This section searches for the biaxial strain in the (001) plane that brings the minimum direct gap of LaCuSO (P4/nmm) to 1.597 eV, to within 0.005 eV, using PBEsol calculations in VASP 6.6.1. For this question the available settings are -2, -1, 0, +1 and +2 %. No other values can be computed.

A first run is made at +2 %. It gives 1.511 eV.

The first run used a setting at one end of the available range, and its result was too low. Only settings on one side of it remain, so the next run uses 0 %, which gives 1.573 eV.

Following a straight line through the last two runs, the target lies near −0.8 %. The next run uses −1 %, the nearest setting, and gives 1.595 eV.

This is close enough to the target to fall within the tolerance, and the search finishes with three runs.